We determine at what pressure the lattice parameter a of GaCu2Ir (Heusler) comes to 5.802 Å within a tolerance of 0.007 Å. The calculations are carried out with LDA in SIESTA. Within the present set of calculations, the setting can take only the values 0, 5, 10, 15 and 20 GPa, and values in between are not accessible.

The first run, at 20 GPa, gives 5.699 Å. As the current result is too low and pressure usually shortens the lattice parameters, the search continues on the side this indicates, with 15 GPa. That run gives 5.732 Å.

A linear estimate based on the two latest runs puts the target near 4.4 GPa. Running at 5 GPa, the nearest available setting, we obtain 5.803 Å. Since this falls inside the tolerance, the search ends, after three runs in total.

Below, the runs are listed one by one in the order in which they were made.

| pressure (GPa) | a (Å) |
|---|---|
| 20 | 5.699 |
| 15 | 5.732 |
| 5 | 5.803 |